Here the goal is a density of 8.194 g/cm³ for HfPtSe4 (C2/m), within 0.020 g/cm³, and the setting to vary is biaxial strain in the (100) plane. All runs use r2SCAN+rVV10 in VASP. Keep in mind that calculations could only be done for -2, -1, 0, +1 and +2 %.

A first run at 0 % yields 7.996 g/cm³. Given that stretching a crystal usually lowers its density and that the result is too low, -1 % is next. That run returned 8.090 g/cm³. Linearly, the last two runs point to about -2.1 %. I used -2 %, the nearest setting, and got 8.184 g/cm³. Close enough: the result is within tolerance, and three runs were needed in total.